**Finding among crystals that contain oxygen a crystal with a given volume per atom**

The target is a volume per atom of 18.25 Å³, within 0.30 Å³, and the candidates are 11 crystals that contain oxygen. Calculations with WC in Quantum ESPRESSO 7.5 are run for one candidate after another.

The search is guided by the mean atomic mass, which is known for each candidate and listed here.

```
candidate  structure  mean atomic mass (u)
LaAlO3          R-3c                 42.78
Rb2TaNbO6      Fm-3m                 54.08
YVO4        I4_1/amd                 33.97
SiO2            Pa-3                 20.03
Y2O3           P-3m1                 45.16
InO           I4/mmm                 65.41
NaLaZr2O6     P4/mmm                 44.03
FeO        rock salt                 35.92
Zn3CdO4         Amm2                 46.57
Bi2SeO2       I4/mmm                105.79
GaInCu2O4       P2/m                 46.95
```

For crystals that contain oxygen, earlier results indicate that the volume per atom is mostly larger where the mean atomic mass is higher. The search uses this to decide which candidate to try.

The first crystal to be calculated is FeO, and the result is 9.59 Å³. The result is below the target. The search therefore moves to a crystal with a higher mean atomic mass, Bi2SeO2 (105.79 u), which gives 18.29 Å³. The search is complete after two runs, because this crystal matches the target within the tolerance.